This search looks for the pressure that gives Al2GaN3 (C222) a lattice parameter b of 13.10 Å, within 0.01 Å. All runs use PBEsol in VASP. Runs can only be done at the following settings: 0, 2.5, 5 and 7.5 GPa.

Starting at 0 GPa, we get 13.25 Å. We know that pressure usually shortens the lattice parameters. With the current value too high, that points toward 5 GPa, which comes out at 13.15 Å. A straight line through the last two runs reaches the target at about 7.5 GPa. The nearest available setting is 7.5 GPa, which gives 13.10 Å. That lands within the tolerance, so we are done after three runs.